Target minimum direct gap for GeSe (Pnma) and the number of layers that gets there

We want the number of layers that brings the minimum direct gap of GeSe (Pnma) to 1.273 eV, give or take 0.008 eV. Calculations with r2SCAN, run in GPAW, are used to find it. Before these calculations, all structures were relaxed with rev-vdW-DF2. Runs can only be done at 1, 2, 3 and 4 layers. Nothing in between is available.

First run at 2 layers: 1.235 eV. That is too low, and one run does not show which way to go, so a second run is made at 4 layers. It gives 1.106 eV. Moving that way took us away from the target. At 1 layer, on the other side, the result is 1.269 eV. This meets the target of 1.273 eV to within the tolerance, and the search ends.